The lattice parameter c of Al2PN (P3m1) as a function of share of P replaced by As: locating the target

For Al2PN (P3m1), we are looking for the share of P replaced by As that gives a lattice parameter c of 5.821 Å within 0.007 Å. Each run is a PET-OMAD-S calculation in UPET 0.3.1. For now, the set of settings we can run is limited to 0, 33.3, 66.7 and 100 %.

The first run, at 33.3 %, gives 5.842 Å. Too high so far. To see which way the value moves, we ran a second point at 100 % and got 5.961 Å. The last step took us further from the target, so we tried 0 % on the opposite side. The result is 5.805 Å. This search finds no suitable setting. The results for 0 % and 33.3 %, which are neighbours, enclose 5.821 Å without either falling inside the tolerance. 0 % gets closest, with 5.805 Å, and a linear interpolation suggests about 14 % would be needed.